The target is a band gap of 1.090 eV for Mo4Se5S3 (Cm), within 0.005 eV. The setting to vary is the strain along [010] under uniaxial stress. Each run uses GFN1-xTB in tblite. We can run the calculation at -1, -0.5, 0, +0.5 and +1 % only.

Start at 0 %. The result is 1.046 eV.

Too low, and one run gives no direction. A second run follows at +0.5 %. It gives 1.023 eV.

From the last two runs, a straight line puts the target at about -0.96 %. The nearest setting is -1 %. There we get 1.093 eV.

The value lies within the tolerance, so we stop.